At what biaxial strain in the (001) plane does LiFePO4 (Pnma) reach a strain normal to the plane of -0.606 %, within 0.060 %? Calculations with PET-OMat-S in UPET can answer that, as follows. Of all the settings one might want, only -1, -0.5, +0.5 and +1 % can actually be computed.

The first calculation is at -0.5 % and yields 0.274 %.

The value so far is too high. Since a crystal that is stretched in a plane usually gets thinner across it, the next setting to try is +1 %, which gives -0.598 %. That falls within the tolerance around the target, which ends the search.